Calculations with WC in GPAW, done for one candidate at a time, are used to find which of 11 crystals of space group I-4m2 has a band gap of 2.7 eV, within 0.1 eV. Geometries come from an earlier relaxation with PBEsol. The following table lists the known mean atomic mass of every candidate.

| candidate | mean atomic mass (u) |
|---|---|
| ScTaO4 | 48 |
| Zn2HgSe2S | 87 |
| NbVBi2O8 | 57 |
| Ga2InAs2P | 73 |
| Ga2InSb2As | 95 |
| MgZn2Se2S | 58 |
| AlIn2Sb3 | 104 |
| Ga2AgAsSe2 | 80 |
| Cd2HgTe2Se | 127 |
| MgCd2Se3 | 81 |
| BaSrCu4O4 | 54 |

In earlier results for crystals of space group I-4m2, those with a higher mean atomic mass were mostly the ones with a smaller band gap. This is used to pick the next candidate.

First comes MgCd2Se3, whose band gap comes out as 1.0 eV. The next candidate, ScTaO4, has a lower mean atomic mass (48 u), as the last result was too low. It gives 2.7 eV. With this crystal found, the search is complete after two runs.